**Hunting through crystals that contain arsenic for a target minimum direct gap**

My aim was a crystal with a minimum direct gap of 1.357 eV, within 0.100 eV, chosen from 13 crystals that contain arsenic. I calculated each candidate's minimum direct gap in turn with PBEsol in Quantum ESPRESSO. Before these calculations, I had relaxed the crystal structures with PBE.

The table gives the mean atomic mass of each candidate, which I knew beforehand:

```
candidate,structure,mean atomic mass (u)
Al3Ga4As4P3,R3m,54
AlGa4As5,Cm,68
Hg2As3I,C2/c,125
Al3Sb2As,P3m1,67
Al8As7P,Pm,48
Al4SbAs3,R3m,57
Al5Ga2As5P2,R3m,51
CaCdAsI,Pmm2,89
CaAs2H4O8,P-1,21
Al5In2As5P2,R3m,57
AsH4F,P6_3mc,16
Ga5As2P3,R3m,59
K2CuAs,Cmcm,54
```

For crystals that contain arsenic, earlier results show a clear tendency: a higher mean atomic mass mostly comes with a smaller minimum direct gap. I let this guide the choice.

I started with Hg2As3I, which gives 0.674 eV.

Falling short of the target, I turned to a crystal with a lower mean atomic mass, CaCdAsI at 89 u. It gives 1.351 eV.

That value is what I was looking for, so the search ends with this crystal.